To find the share of Ge replaced by Si at which the lattice parameter c of Ge5Sn3 (Cm) is 7.380 Å, within 0.010 Å, I ran a series of calculations with PBE in VASP 6.6.1. I should add that I can only run the calculations at 0, 40, 60, 80 and 100 % and at nothing in between.

The first setting was 60 %, with a result of 7.309 Å.

The value was too low. A single run says nothing about the direction, so the second run went to 100 %, where the result was 7.197 Å.

On a straight line through the previous two points the target falls at about 35 %. Taking the nearest setting, 40 %, gave 7.376 Å.

Since this lies within the tolerance, the search was complete after three runs.